### Volume per atom among crystals of space group P3m1

The search looks among 10 crystals of space group P3m1 for one with a volume per atom of 14.1 Å³ ± 0.6 Å³. Candidates are calculated one by one with vdW-DF-cx in SIESTA 5.4.2.

The mean atomic mass of each candidate is known in advance:

| candidate | mean atomic mass (u) |
|---|---|
| WMoTeSe3 | 107.38 |
| Ga2In2SbAs3 | 89.45 |
| ScInSiS | 54.98 |
| NbMo2Te4Se2 | 105.91 |
| ScInCS | 50.96 |
| ZnHgSe2 | 105.98 |
| ScInGe2Te5 | 104.78 |
| ScInGeS | 66.12 |
| TiMo3CN3 | 48.72 |
| TiNbB | 50.53 |

The search draws on a trend seen earlier for crystals of space group P3m1: a higher mean atomic mass mostly comes with a larger volume per atom.

The search begins with Ga2In2SbAs3, which gives 27.9 Å³. Since the value is above the target, the next candidate has a lower mean atomic mass: TiNbB at 50.53 u, giving 14.1 Å³. With this result the crystal in question is found, after two runs.